## Finding the biaxial strain in the (100) plane that sets the Fermi velocity of CoCuAu2 (C2/m)

This search looks for the biaxial strain in the (100) plane at which CoCuAu2 (C2/m) has a Fermi velocity of 2.55 ×10⁵ m/s, within 0.01 ×10⁵ m/s. Each run uses PBEsol in VASP. Runs are available only at -1, 0, +1 and +2 %.

Run one is at 0 % and gives 2.70 ×10⁵ m/s. This is too high. One run does not show which way to go, so a second run is made at +1 %. It gives 2.62 ×10⁵ m/s.

From a straight line through the last two runs, the target lies at about +1.9 %. At +2 %, the nearest setting, the result is 2.55 ×10⁵ m/s. The value 2.55 ×10⁵ m/s at +2 % lies within the tolerance. The target of 2.55 ×10⁵ m/s is reached.